# Tuning the minimum direct gap of W2MoO9 (Cmmm) by biaxial strain in the (001) plane

At which biaxial strain in the (001) plane does the minimum direct gap of W2MoO9 (Cmmm) come to 0.740 eV, within 0.010 eV? I settle this with PBEsol calculations in VASP. I can run the calculations only at the following settings: 0, +1.2, +2.4 and +3.6 %.

My first calculation is at 0 %, with a result of 0.997 eV.

The first run, at the extreme end of the available settings, gave a result that was too high, so only the settings on one side of it remain. I continue with +2.4 %, which gives 0.831 eV.

The linear estimate from the last two runs is about +3.7 %. The closest setting is +3.6 %. It gives 0.741 eV.

This is close enough to 0.740 eV, so no further run is needed.